### A search of zirconium-doped crystals that contain oxygen for a given change in volume per atom

Out of 11 zirconium-doped crystals that contain oxygen, I looked for one with a change in volume per atom of 0.6 %, within 0.1 %. Each candidate was calculated in turn using r2SCAN in VASP 6.6.1.

The table below lists the distance to the site's neighbours of each candidate, taken from earlier calculations.

```
candidate	crystal structure	defect	mean distance to neighbours (Å)
BaSr2Ti3O9	P-3m1	Zr-doped, cell of 30 atoms	2.07
YClO	P4/nmm	Zr-doped, cell of 24 atoms	2.12
Hf2WMoO10	Cm	Zr-doped, cell of 28 atoms	2.13
TiZn2O4	P4_322	Zr-doped, cell of 28 atoms	2.09
LaTiNO2	I2_12_12_1	Zr-doped, cell of 30 atoms	2.17
Ta2O5	Pbam	Zr-doped, cell of 28 atoms	2.03
HfSn3O8	Pmmm	Zr-doped, cell of 24 atoms	2.10
ScBiO3	R3c	Zr-doped, cell of 30 atoms	2.11
ZnO	wurtzite	Zr-doped, cell of 36 atoms	1.99
Ba2TaBiO6	R-3	Zr-doped, cell of 40 atoms	2.09
TaAlO4	I4_1md	Zr-doped, cell of 36 atoms	2.08
```

For zirconium-doped crystals that contain oxygen, earlier results suggest that a larger distance to the site's neighbours usually goes with a smaller change in volume per atom. This trend helped to decide which candidate to try next.

For the first candidate, Zr-doped TiZn2O4, the change in volume per atom is 2.4 %. The value is above the target, so the next candidate has a larger distance to the site's neighbours. This is Zr-doped YClO (2.12 Å), which gives 0.6 %. This is close enough to 0.6 % to meet the tolerance, so this crystal is the one that was wanted.